We search among 11 films that contain potassium for one with an electron affinity of 1.15 eV. A difference of 0.10 eV is allowed. Each candidate is calculated in turn with HSE06@PBE in GPAW 26.7.0. The structures used here come from an earlier relaxation with LDA.

The table shows the band gap for each candidate. These values come from earlier calculations.

| candidate | crystal structure | film | band gap (eV) |
|---|---|---|---|
| KNa2TlH4(110) | – | 10 Å, Tl at the surface | 2.190 |
| RbKNa2H4(110) | – | 10 Å, Rb at the surface | 3.230 |
| CsKO(110) | half-Heusler | 11.7 Å | 2.320 |
| KLiNb2O6(0001) | – | 9 Å, K at the surface | 4.080 |
| KNa2AgH4(110) | – | 10 Å, Ag at the surface | 2.189 |
| K2Se3(110) | Cmc2_1 | 17.9 Å | 1.551 |
| K2S(111) | antifluorite | 16.6 Å | 3.101 |
| KNaH2(110) | – | 10 Å, K at the surface | 3.800 |
| KAuCl4(100) | I4/mcm | 10.6 Å | 2.924 |
| K2Se(111) | antifluorite | 12.9 Å | 2.942 |
| K2ICl(11-20) | R-3m | 11.4 Å | 4.695 |

Earlier results for films that contain potassium show a pattern. Those with a larger band gap mostly have a smaller electron affinity. We use this to choose the next candidate.

1. The search begins with RbKNa2H4(110), which gives 0.60 eV.
2. This lies below the target. So we move to a smaller band gap. KAuCl4(100) has 2.924 eV and gives 5.05 eV.
3. A linear estimate through the two most recent results gives a band gap of about 3.192 eV. Of the candidates still available, K2S(111) lies nearest at 3.101 eV, and its result is 0.89 eV.
4. This is too low. So we pick a crystal with a smaller band gap: K2Se(111), with 2.942 eV. It gives 1.08 eV.

This crystal meets the target of 1.15 eV. The search ends after four runs.